Among 10 films with (010) faces, a crystal with a minimum direct gap of 0.533 eV is sought, with a tolerance of 0.100 eV. Each candidate is calculated in turn, using PBEsol in GPAW. The candidates are listed below together with their mean nearest-neighbour distance. Each value is taken from earlier calculations.

```
candidate	crystal structure	film	mean nearest-neighbour distance (Å)
Ag2S(010)	Cmcm	13.9 Å	2.40
Ca2SnO4(010)	Pbam	4.8 Å	2.10
PbTe(010)	–	8 Å, Te at the surface	3.06
SiO2(010)	Cc	13.1 Å	1.60
KCSN(010)	Pbcm	6.6 Å	1.68
Ge2TeS(010)	Cm	10.0 Å	2.51
Li2LuBiS4(010)	C2/m	9.6 Å	2.53
LiC(010)	Immm	9.6 Å	1.71
ZrHfO4(010)	Pc	5.2 Å	1.99
Cs2HfS3(010)	P2_1/m	5.8 Å	2.70
```

Among films with (010) faces, a larger mean nearest-neighbour distance mostly goes with a smaller minimum direct gap, as earlier results show. The search uses this to choose the next candidate. Beginning with Cs2HfS3(010), the calculated minimum direct gap is 1.777 eV. Since the result lies above the target, a crystal with a larger mean nearest-neighbour distance is taken next: PbTe(010), at 3.06 Å, which gives 0.504 eV. This crystal is therefore the one that was sought.